For Zn4SiSn3P8 (C2), we ask which share of Zn replaced by Cu gives a shear modulus of 22 GPa, with a tolerance of 1 GPa, and answer it with PET-MAD-S 1.6 runs in UPET. Runs can be performed at 25, 50, 75 and 100 %, but not at any intermediate setting.

A first run at 75 % gives 27 GPa.

This is too high, and one run does not show which way to go, so we try 100 %, which gives 22 GPa.

That result meets the target of 22 GPa within the tolerance, and we stop after two runs.